I sought the biaxial strain in the (100) plane at which the minimum direct gap of Mg2AlCuSe4 (I-42m) comes to 1.291 eV with a tolerance of 0.007 eV, running SOGGA calculations in VASP at several settings. The available data are limited to the settings -3, -1.5, 0, +1.5 and +3 %.

The run at 0 %, with which I began, gives 1.382 eV.
As the value is too high and its dependence on the setting is not yet known, I made a second run at +1.5 %. It gives 1.353 eV.
On a linear estimate from the last two runs, the target lies at about +4.7 %. The next run was therefore at +3 %, which is as close as the settings allow, and it gives 1.287 eV.
The result falls within the tolerance, and three runs were enough to reach it.